### Search over biaxial strain in the (110) plane for a target minimum direct gap in GaAlN2 (P-4m2)

At which biaxial strain in the (110) plane does the minimum direct gap of GaAlN2 (P-4m2) come to 3.80 eV, within 0.02 eV? The question was answered with HSE06 calculations carried out in VASP. Before these calculations, all structures were relaxed with PBEsol. Runs are available at -1.5, 0, +1.5 and +3 % and at no other settings, which means the setting in question can only be one of these.

The first run, at 0 %, gives 4.18 eV.

Since the value is too high and one run cannot indicate the direction, a second calculation is carried out at +1.5 %, with a result of 3.98 eV.

Drawing a straight line through the two most recent points puts the target at roughly +2.9 %, and the run at +3 %, the nearest available setting, yields 3.80 eV.

This lies within the tolerance, so the search ends here after three runs.